In this exercise we search among 9 single layers that contain sulfur for one whose electron affinity is 5.066 eV within 0.050 eV. Each candidate is calculated in turn with PBE in VASP. The crystal structures used here had been relaxed beforehand with another method, LDA.

The band gap of every candidate is already known from earlier calculations, and the values are collected in the following table.

```
candidate  band gap (eV)
WMoS4                1.9
SnSeS                0.9
SnS2                 1.6
FePS4                0.3
Mo2SeS3              1.8
WMo3Se2S6            1.8
GeS                  0.6
WMoSe3S              1.7
Sn2Se3S              0.8
```

For single layers that contain sulfur, earlier results indicate that band gap and electron affinity mostly run against each other. A larger band gap tends to mean a smaller value of electron affinity, and we let this steer the search.

We start with Sn2Se3S, for which the calculation gives 5.208 eV.

We are above the target and therefore move to a larger band gap. For SnS2, at 1.6 eV, we find 5.058 eV.

This crystal is therefore the one we were looking for.